I looked for a crystal among 9 crystals that contain indium whose formation energy is -1.148 eV/atom to within 0.010 eV/atom, computing one at a time with PBEsol in VASP.

For all candidates the mean atomic mass is known already:

| candidate | structure | mean atomic mass (u) |
|---|---|---|
| GaInTlSb3 | Imm2 | 125.70 |
| In3BN4 | Pm | 51.41 |
| InNiAu2 | I-4m2 | 141.86 |
| Li2InNi | F-43m | 46.85 |
| ScAl2InN4 | Aem2 | 33.72 |
| AlGa2In3P6 | P3m1 | 58.06 |
| YScIn4As5N | P3m1 | 81.81 |
| InBi2N3 | P-3m1 | 95.80 |
| InNi2Sb | P2_1 | 88.49 |

Going by past results for crystals that contain indium, those with a higher mean atomic mass mostly show a higher formation energy, and the candidate is chosen accordingly.

InNiAu2 goes first and gives a formation energy of -0.090 eV/atom.

Too high. A lower mean atomic mass should help, so AlGa2In3P6 (58.06 u) comes next and yields -0.291 eV/atom.

Since the value is too high, the next candidate is ScAl2InN4, whose mean atomic mass is lower (33.72 u). Result: -1.146 eV/atom.

This crystal fits, so the search stops.